The search covers 12 crystals of three elements. Minimum direct gap is calculated successively with rev-vdW-DF2 in VASP 6.6.1 until a value within 0.070 eV of 2.046 eV is found.

Earlier calculations give the following mean nearest-neighbour distance for each candidate.

```
candidate  structure  mean nearest-neighbour distance (Å)
W2TeSe3         C2/m                                2.576
Bi2Te2S           Cm                                2.853
Sn3Se2S4        P3m1                                2.635
Y2Ge2Te5       P-3m1                                2.991
NaGaTe2          R3m                                2.980
GaB2N3          Cmcm                                1.508
MgPb3O4         P4mm                                2.223
AlGa5As6        P3m1                                2.472
ZnPb2O3       P4/nmm                                2.234
ZnGeO2        P4/nmm                                2.025
Zr4Se5S3          Cm                                2.590
AuBiF4          Cmmm                                2.299
```

Earlier results for crystals of three elements show that those with a larger mean nearest-neighbour distance mostly have a smaller minimum direct gap. This guides the choice of candidates.

1. NaGaTe2 is calculated first. Result: 0.448 eV.
2. Since the value is below the target, ZnGeO2 is chosen for its smaller mean nearest-neighbour distance (2.025 Å). Result: 2.093 eV.

The result matches 2.046 eV, so this crystal is the one sought. The search ends after two runs.